### Crystals of space group P4/mmm that contain boron selected by their elastic constant C11

One by one, 8 crystals of space group P4/mmm that contain boron are calculated with SevenNet-l3i5 in SevenNet 0.13.0, with the goal of finding an elastic constant C11 of 313 GPa within 4 GPa.

For each candidate, the table below lists the volume per atom obtained in earlier calculations.

<table>
<tr><th>candidate</th><th>volume per atom (Å³)</th></tr>
<tr><td>KSiB12</td><td>10.4</td></tr>
<tr><td>SrSiB12</td><td>10.3</td></tr>
<tr><td>Mg3BN3</td><td>10.9</td></tr>
<tr><td>ZrVB2</td><td>12.7</td></tr>
<tr><td>LaSiB12</td><td>10.3</td></tr>
<tr><td>BaSiB12</td><td>10.6</td></tr>
<tr><td>CaSiB12</td><td>10.1</td></tr>
<tr><td>Cd3BN3</td><td>14.1</td></tr>
</table>

Within crystals of space group P4/mmm that contain boron, earlier results link a larger volume per atom to a lower elastic constant C11 in most cases, which offers a guide for the search.

For BaSiB12, the first candidate, the calculated elastic constant C11 is 294 GPa.

Since the value is too low, we move to a crystal with a smaller volume per atom, namely CaSiB12 at 10.1 Å³. Its result is 328 GPa.

Being above the target, this result leads us to KSiB12, which has a larger volume per atom of 10.4 Å³. The calculation returns 291 GPa.

This is too low, so a crystal with a smaller volume per atom is chosen next: SrSiB12, with a volume per atom of 10.3 Å³. It gives 314 GPa.

That crystal meets the target within the tolerance, so the search concludes here, having taken four runs.